The task: among 12 crystals of four elements, find one with a volume per atom of 18.1 Å³, within 0.7 Å³. Each candidate is calculated in turn with PW91 in SIESTA. Each candidate comes with a known mean atomic mass:

| candidate | structure | mean atomic mass (u) |
|---|---|---|
| SrAl2PbO6 | P4/mmm | 44 |
| ZrHfPtP | P2_1/m | 124 |
| Al2Ga2Sb3P | Amm2 | 74 |
| Al6SbAs2P3 | P3m1 | 44 |
| Zr2HfTiSi8 | Amm2 | 53 |
| MgPb2TeSe2 | Imm2 | 121 |
| ZrHfCuP | P2_1/m | 91 |
| TiNi2IrSi4 | Pm | 59 |
| La2AgAu4Pb | R-3m | 173 |
| MgHg4SeS4 | R3m | 103 |
| LaZnPO | P4/nmm | 63 |
| Sc2AlGaO6 | R3 | 28 |

Earlier results for crystals of four elements show a trend. Those with a higher mean atomic mass mostly have a larger volume per atom. This guides the choice. The first candidate is Zr2HfTiSi8. Its volume per atom comes out at 16.3 Å³. Below target, so the search turns to a higher mean atomic mass. TiNi2IrSi4 has 59 u and gives 13.2 Å³. For TiNi2IrSi4, the value went the wrong way. So mean atomic mass alone does not decide the result. We continue. Since the result was too low, MgHg4SeS4 was chosen next for its higher mean atomic mass of 103 u. A value of 26.9 Å³ was obtained. The linear estimate is a mean atomic mass of about 75 u. Nearest among the rest is Al2Ga2Sb3P, with 74 u. Its result is 28.0 Å³. This goes against the rule of thumb. Al2Ga2Sb3P moved the result away from the target. Other factors matter besides mean atomic mass. The search continues. Since the result is too high, we go to a lower mean atomic mass: LaZnPO, at 63 u, gives 18.4 Å³. Close enough. This is the crystal with a result near 18.1 Å³, and no more candidates are needed.